The question: which of 13 crystals that contain phosphorus has a band gap of 1.77 eV, within 0.07 eV? We calculate the band gap with r2SCAN+rVV10 in VASP 6.6.1, one candidate at a time.

The table lists the formation energy of each candidate, as known from earlier calculations.

| candidate | structure | formation energy (eV/atom) |
|---|---|---|
| BP | Fmm2 | -0.0745 |
| AlInP2 | Cm | -0.5306 |
| PTeI | P3m1 | -0.0601 |
| InB5P3N3 | Amm2 | 0.0511 |
| FeCoPCl | Pmm2 | 0.0176 |
| Mo3As2P | P-62c | -0.4103 |
| Al2GaSbP2 | P3m1 | -0.4144 |
| Ga4As3P | Pc | -0.4496 |
| GaInP2 | P3m1 | -0.3799 |
| ScBP2 | P-3m1 | -0.4900 |
| BP | wurtzite | -0.4901 |
| Co2P2Se3S3 | R3 | -0.2959 |
| SnPHO3 | Cc | -1.7045 |

The choice is guided by earlier results for crystals that contain phosphorus, in which those with a higher formation energy mostly have a smaller band gap. We begin with GaInP2, which gives 1.04 eV. The value is too low. Going to a lower formation energy, the next candidate is BP (wurtzite) at -0.4901 eV/atom, giving 1.14 eV. Below the target, so we choose AlInP2, whose formation energy of -0.5306 eV/atom is lower, and obtain 1.79 eV. The result for AlInP2 is 1.79 eV, which meets the target of 1.77 eV, and we stop after three runs.